How the biaxial strain in the (001) plane sets the density of Si5C3 (P-43m)

The task: find the biaxial strain in the (001) plane at which Si5C3 (P-43m) has a density of 2.936 g/cm³, give or take 0.010 g/cm³. Calculations with PBE, run in GPAW 26.7.0, will answer it. Keep in mind that runs can only be done at the following settings: -3, -1.5, 0, +1.5 and +3 %.

As a first run, we take −3 %. This gives 2.991 g/cm³. So far the value is too high. Since stretching a crystal usually lowers its density, the next setting should lie on the side this points to, so we try 0 %. It gives 2.875 g/cm³. From the last two runs, a linear estimate puts the target at roughly −1.6 %. We take −1.5 %, the nearest available setting, and obtain 2.931 g/cm³. Since this lies within the tolerance, no further runs are needed.

All of the runs discussed so far are collected in the following table, from first to last.

```
strain (%),density (g/cm³)
-3,2.991
0,2.875
-1.5,2.931
```